Calculations with SevenNet-0 in SevenNet determine at which pressure the change in volume per atom of Nb4Pd3P8 (P-4m2) reaches -1.660 % within 0.200 %. Runs exist for 3, 6, 9 and 12 GPa and for no other setting.

We start at 12 GPa, which gives -5.929 %. The first run, at the limit of the available settings, gave too low a value. Only the settings on one side are left, and 6 GPa is tried next: -3.212 %.

A straight line through the last two runs reaches the target at about 2.6 GPa. The nearest available setting, 3 GPa, gives -1.682 %. This is within tolerance of the target, and the search ends.